This section determines the strain along [110] under uniaxial stress at which the mean nearest-neighbour distance of LaNi2P2 (I4/mmm) equals 2.4801 Å to within 0.0006 Å, using PBE calculations in SIESTA 5.4.2. The available runs are restricted to -2, -1, 0, +1 and +2 %, and no intermediate settings can be computed.

The search begins at 0 %, where the value is 2.4774 Å. The current value is too low. It is known that stretching a crystal usually moves its atoms apart. The search therefore moves to +1 %, which yields 2.4789 Å. A straight line through the last two runs reaches the target at about +1.8 %. The nearest available setting, +2 %, gives 2.4803 Å. With this result inside the tolerance, the search ends.